Using VASP 6.6.1 and rev-vdW-DF2, we sought the strain along [001] under uniaxial stress at which the uniaxial stress of CrPtS4 (P2/m) comes to -1.54 GPa, with a tolerance of 0.20 GPa. Runs are available only at -1.5, -0.75, +0.75 and +1.5 %.

At +0.75 %, the starting value is 0.79 GPa. The value so far is too high. Since more stretching needs more tensile stress, the next setting is -1.5 %, which gives -1.59 GPa. That is within tolerance, so no further run is needed. The search took two runs.